Biaxial strain in the (100) plane as a handle on the mean nearest-neighbour distance of Ga3In3Sb2N4 (Cm)

I looked for the biaxial strain in the (100) plane that brings the mean nearest-neighbour distance of Ga3In3Sb2N4 (Cm) to 2.1433 Å, within 0.0007 Å, using MACE-MPA-0 in MACE 0.3.16. The calculations can only be done at -3, -1.5, 0, +1.5 and +3 %. Any answer has to come from that set.

I started at 0 % and got 2.1520 Å. The current value is too high, and stretching a crystal usually moves its atoms apart. That makes −3 % the sensible next step. It gave 2.1432 Å. Good enough, as it's inside the tolerance, and the search ends there. For exactly 2.1433 Å, interpolation between runs gives a setting of about −2.97 %.